## Target density across crystals of two elements

This search looks for a density of 14.9 g/cm³, within 0.4 g/cm³, among 13 crystals of two elements, calculating one candidate at a time with revTPSS in VASP. The mean atomic mass is already known for every candidate:

```
candidate	mean atomic mass (u)
LaCu5 (P6/mmm)	76.1
BeTe (zinc blende)	68.3
InAs (wurtzite)	94.9
SnAs (rock salt)	96.8
AlN (NiAs type)	20.5
ScAl2 (P6/mmm)	33.0
CuSe (rock salt)	71.3
YGa2 (P6/mmm)	76.1
Ag3P (ReO3 type)	88.6
InAs (rock salt)	94.9
WMo (Cmmm)	139.9
Ge7Sn (P3m1)	78.4
TiOs (CsCl type)	119.0
```

For crystals of two elements, earlier results show mean atomic mass and density mostly rising together. A higher mean atomic mass therefore points to a higher density. The first candidate is LaCu5, with a density of 8.4 g/cm³. Too low, so the search moves to a higher mean atomic mass and takes TiOs (119.0 u), which yields 13.7 g/cm³. Linear estimate: a mean atomic mass of about 128.7 u. Nearest remaining candidate: WMo, at 139.9 u, giving 14.8 g/cm³. With this result, the crystal sought is found after three runs.